Using GPAW with PBEsol, we search for the biaxial strain in the (001) plane at which BN (zinc blende) reaches a density of 3.684 g/cm³, within 0.010 g/cm³. Calculations are available only at the following settings: -4.5, -3, -1.5 and 0 %.

The search begins at -1.5 %, where the result is 3.603 g/cm³. The value so far is too low. Since stretching a crystal usually lowers its density, the next setting should lie on the side this indicates, so we try -3 %. It gives 3.690 g/cm³. The search therefore ends after two runs, since the result is within the tolerance.